The target is a minimum direct gap of 1.3 eV, within 0.1 eV. The candidates are 15 crystals that contain boron. Each run uses LAK in VASP on one candidate. Atomic positions and cells were relaxed beforehand with PBE.

The following table gives the mean atomic mass of each candidate, known beforehand.

| candidate | structure | mean atomic mass (u) |
|---|---|---|
| AlB2N3 | Cm | 15 |
| Al5BN6 | R32 | 19 |
| ScGa2B3N6 | P3m1 | 25 |
| ScAl3B2N6 | P3m1 | 19 |
| AgBF4 | Cmcm | 32 |
| BP | wurtzite | 21 |
| B2PN | R3m | 17 |
| B2SbAs | P3m1 | 55 |
| Al2BAsN4 | Pm | 24 |
| Ga2BAs3 | P3m1 | 63 |
| Ga2InBP4 | P3m1 | 49 |
| Ga2In3BN6 | P3m1 | 48 |
| Ga2InBN4 | P3m1 | 40 |
| CuBF4 | Cmcm | 25 |
| Al2B3Sb5 | I-4m2 | 70 |

Among crystals that contain boron, a higher mean atomic mass mostly goes with a smaller minimum direct gap. The search uses this to pick candidates.

The first candidate is ScGa2B3N6. Its minimum direct gap comes out as 3.0 eV. The result is too high. So the search turns to a higher mean atomic mass. The choice is Ga2In3BN6, at 48 u. Its result is 0.7 eV. A straight line through the last two results puts the target at a mean atomic mass of about 42 u. Among the remaining candidates, Ga2InBN4 comes nearest, at 40 u. It gives 1.3 eV. This value is close enough to the target. No further crystal is checked.